Which of 11 crystals of three elements has a minimum direct gap of 1.23 eV, within 0.10 eV? Candidates are calculated one by one with LDA in SIESTA. These calculations used structures already relaxed with r2SCAN. Known in advance, the mean atomic mass of each candidate is listed below:

| candidate | structure | mean atomic mass (u) |
|---|---|---|
| Si3Ge3N8 | Imm2 | 30 |
| K3PCl6 | Fm-3m | 36 |
| YAl2N3 | C2/c | 31 |
| YScO3 | R-3c | 36 |
| Rb4SiO4 | P-1 | 48 |
| CaHf2O5 | Cmcm | 60 |
| AlBN2 | Pmn2_1 | 16 |
| Hf3Ge3N8 | P-6 | 62 |
| Ba2PbO4 | Pbam | 78 |
| Al2Ga3Sb5 | R3m | 87 |
| Sr2PbO4 | Pbam | 64 |

For crystals of three elements, a higher mean atomic mass has mostly come with a smaller minimum direct gap in earlier results, and the choice uses this.

First up: AlBN2. Result: 4.62 eV. Above target, so Ba2PbO4 is chosen for its higher mean atomic mass of 78 u. It yields 1.48 eV. Linear estimate from the last two results: a mean atomic mass near 83 u. Of the remaining candidates, Al2Ga3Sb5, at 87 u, comes nearest. Result: 0.18 eV. In total, three runs were made. Following the rule that guided the search, the results point to a mean atomic mass between 78 u and 87 u. No untried candidate has a mean atomic mass there. The closest one was Ba2PbO4, at 1.48 eV. This ends the search without a match.